Which of 12 crystals of space group Imm2 has a band gap of 1.5 eV, within 0.1 eV? To answer this, the band gap was calculated for one candidate at a time with WC in GPAW 26.7.0.

Each candidate's volume per atom has been obtained in earlier calculations. The values are summarised in the following table.

| candidate | volume per atom (Å³) |
|---|---|
| B3SbAs2 | 14.9 |
| Al4GaP5 | 20.5 |
| GaIn2Sb2As | 30.4 |
| B3SbP2 | 13.4 |
| GaIn2Sb3 | 32.4 |
| MgZnAl2Ga2O8 | 10.1 |
| GaIn2AsP2 | 24.5 |
| ZnCdHgTe3 | 32.0 |
| SiGe | 22.7 |
| Al3As2P | 22.1 |
| GaIn2Sb2P | 29.3 |
| K2TaNbO6 | 12.7 |

In earlier results for crystals of space group Imm2, a larger volume per atom usually came with a smaller band gap. Candidates were selected with this in mind. The first candidate is GaIn2Sb2P, with a calculated band gap of 0.0 eV. Since the value falls short, a candidate with a smaller volume per atom comes next. That is Al4GaP5 (20.5 Å³), which gives 1.5 eV. This crystal is therefore the one sought, and the search ends here.